**Search over biaxial strain in the (001) plane for a specified density of NiCu7 (Fm-3m)**

At what biaxial strain in the (001) plane does NiCu7 (Fm-3m) have a density of 8.784 g/cm³, within 0.008 g/cm³? This is determined by calculation, using EAM in LAMMPS 22 Jul 2025. For this study, calculations are possible at -1, 0, +1 and +2 % and at no other setting.

The initial run was made at 0 % and gave 8.882 g/cm³.

It is known that stretching a crystal usually lowers its density. As the present value is too high, the next run uses +1 %, which returns 8.831 g/cm³.

Drawing a straight line through the two most recent results puts the target near +1.9 %. At +2 %, the closest available setting, the result is 8.785 g/cm³.

This is within tolerance of the target, so the search ends after three runs.